# Searching among crystals of space group Cm for a crystal with a chosen band gap

The search covers 13 crystals of space group Cm and looks for a band gap of 1.136 eV, allowing 0.070 eV. Candidates are calculated singly with HSE06, using the unnamed plane-wave code.

The table below lists the formation energy of each candidate, as known from earlier calculations.

<table>
<tr><th>candidate</th><th>formation energy (eV/atom)</th></tr>
<tr><td>ZnCu2SnSe3S</td><td>-0.539</td></tr>
<tr><td>CaCu2SnSe3S</td><td>-0.804</td></tr>
<tr><td>Ga2AsN</td><td>-0.301</td></tr>
<tr><td>In3Ag3Te5Se</td><td>-0.277</td></tr>
<tr><td>ZnInCuSe3</td><td>-0.676</td></tr>
<tr><td>Mg4Te3S</td><td>-1.137</td></tr>
<tr><td>HfNbC</td><td>-0.669</td></tr>
<tr><td>SrCaLiPt</td><td>-0.525</td></tr>
<tr><td>Al2B4Sb2As3P</td><td>-0.011</td></tr>
<tr><td>Al5Ga3As4N4</td><td>-0.247</td></tr>
<tr><td>ZnAlCuSe3</td><td>-0.818</td></tr>
<tr><td>Al4In2Sb4AsP</td><td>-0.275</td></tr>
<tr><td>ZnGaCuSe3</td><td>-0.701</td></tr>
</table>

Since, among crystals of space group Cm, the band gap has mostly been smaller where the formation energy is higher, the workflow takes this into account when choosing the next candidate. Beginning with SrCaLiPt, the workflow obtains a band gap of 0.000 eV. With the last result too low, ZnAlCuSe3 is chosen next for its lower formation energy of -0.818 eV/atom. Its calculation gives 1.740 eV. Drawing a straight line through the two most recent results places the target near a formation energy of -0.716 eV/atom. The nearest remaining crystal is ZnGaCuSe3, at -0.701 eV/atom, which yields 1.171 eV. With this value the crystal meets the requirement, and no further candidates need to be calculated.